# Selection by ionisation energy within a set of films with (001) faces

We sought to identify which of 9 films with (001) faces has an ionisation energy of 6.3 eV, to within 0.1 eV, by calculating the ionisation energy of one candidate at a time with PBEsol in Quantum ESPRESSO 7.5. For reference, the previously calculated mean nearest-neighbour distance of each candidate is given in the table.

| candidate | crystal structure | film | mean nearest-neighbour distance (Å) |
|---|---|---|---|
| TaInO4(001) | P2/c | 5.2 Å | 1.9088 |
| Hf3Ge2O10(001) | – | 8 Å, Ge at the surface | 1.8886 |
| RuTe2(001) | Pa-3 | 6.4 Å | 2.5715 |
| RbAuTe(001) | Pmma | 21.6 Å | 2.9567 |
| NaIO4(001) | I4_1/a | 11.7 Å | 1.9082 |
| CsReO4(001) | I4_1/amd | 14.7 Å | 1.9545 |
| YNbO4(001) | P2/c | 7.9 Å | 1.9336 |
| Cd2P3I(001) | C2/c | 3.7 Å | 2.4289 |
| SrWO4(001) | I4_1/a | 11.8 Å | 1.9164 |

Among films with (001) faces, earlier results show that a larger mean nearest-neighbour distance generally goes with a lower ionisation energy. This trend guided the choice of candidates.

The first candidate, NaIO4(001), gave an ionisation energy of 8.2 eV. The result lies above the target. The next candidate, RuTe2(001), has a larger mean nearest-neighbour distance (2.5715 Å) and gave 4.8 eV. Since the value was too low, CsReO4(001) was calculated next, its mean nearest-neighbour distance of 1.9545 Å being smaller. The result was 7.4 eV. To lower the value, a candidate with a larger mean nearest-neighbour distance was selected. Cd2P3I(001), with 2.4289 Å, gave 4.9 eV. The search was therefore concluded without a match. The results, taken together with the guiding rule, place the mean nearest-neighbour distance of the sought crystal between 1.9545 Å and 2.4289 Å, whereas no remaining candidate lies in that interval. Of the crystals examined, CsReO4(001) came nearest, with 7.4 eV.